We want to find the biaxial strain in the (001) plane at which NaCrO2 (C2/m) has a band gap of 3.000 eV, allowing a tolerance of 0.007 eV. The calculations use PBE+U in SIESTA. The geometries were taken from an earlier relaxation with PBEsol. The available settings for this search are -3, -1.5, 0, +1.5 and +3 %, so the answer has to be taken from these alone.

At 0 %, the starting point, the result is 3.081 eV.

That result is too high. To see which direction lowers it, a second run is made at +3 %, giving 2.997 eV.

The search is therefore complete after two runs.